We want to find the biaxial strain in the (001) plane at which RbK2Mn2F7 (I4/mmm) has a band gap of 1.615 eV, allowing 0.007 eV either way. Each run is a calculation with PBE in the unnamed code. Runs are available at 0, +0.5, +1 and +1.5 % and at no other settings.

A first calculation at 0 % yields 1.568 eV. The value from the first run, made at the end of the range, is too low. The remaining settings all lie on one side, so +0.5 % comes next. It yields 1.619 eV. That result is close enough to 1.615 eV, and we can stop.